Here the goal is a transverse strain of 0.7 % for In8Te3Se3S2 (P3m1), to within 0.1 %, by adjusting the strain along [1-100] under uniaxial stress. I did the calculations with PET-OMat-S+D3(BJ) in UPET. The only settings I can do runs at are -2.4, -1.2, +1.2 and +2.4 %.

At +2.4 % the first calculation gives -0.7 %. So far the value is too low. We know that a crystal that is stretched in one direction usually shrinks across it, so the next setting I tried was -1.2 %. It gave 0.3 %. Fitting a straight line to the last two points puts the target near -2.6 %, so I ran the closest available setting, -2.4 %, and got 0.7 %. That is within the tolerance, so I stopped there.